# Tuning the uniaxial stress of ZnCdO2 (P3m1) by strain along [0001] under uniaxial stress

For ZnCdO2 (P3m1), we look for the strain along [0001] under uniaxial stress that gives a uniaxial stress of -1.640 GPa within 0.200 GPa. The uniaxial stress is calculated with PET-OMat-S, using UPET 0.3.1. The available settings are -1.5, -0.75, +0.75 and +1.5 %. Values between them cannot be run.

We start at +0.75 %. The result is 0.807 GPa. At this point the result is too high. It is known that more stretching needs more tensile stress. Applying this, the next setting is -1.5 %, and the run gives -1.540 GPa. The value is close enough to the target of -1.640 GPa, so no further run is needed.